This search looks for a crystal among 16 crystals that contain potassium whose minimum direct gap comes to 1.096 eV, to within 0.100 eV. Each is calculated in turn with WC in FLEUR. Geometry came from a prior PBEsol relaxation. Available beforehand: mean atomic mass for every candidate.

\begin{tabular}{lr}
\hline
candidate & mean atomic mass (u) \\
\hline
K3Bi (Fm-3m) & 82 \\
KCu3S2 (C2/m) & 49 \\
K5CuSb2 (R-3m) & 63 \\
KLiS (P4/nmm) & 26 \\
KLiSe (P4/nmm) & 42 \\
KCaBi (P4/nmm) & 96 \\
KNbO3 (Amm2) & 36 \\
KZnAs (P-6m2) & 60 \\
KYS2 (R-3m) & 48 \\
KCdAs (P4/nmm) & 75 \\
KLiTe (P4/nmm) & 58 \\
K2PtCl6 (Fm-3m) & 54 \\
K2BrCl (R-3m) & 48 \\
KCaZrBiO6 (F-43m) & 48 \\
KCaZrTaO6 (F-43m) & 45 \\
CsKS (P4/nmm) & 68 \\
\hline
\end{tabular}

Guide for the selection: in earlier results for crystals that contain potassium, mean atomic masses and minimum direct gaps mostly move in opposite directions.

First candidate: K2BrCl. Minimum direct gap: 4.572 eV. The result is above target, so KCaBi, with a higher mean atomic mass of 96 u, is next. It gives 1.128 eV. Target met. This crystal ends the search after two runs.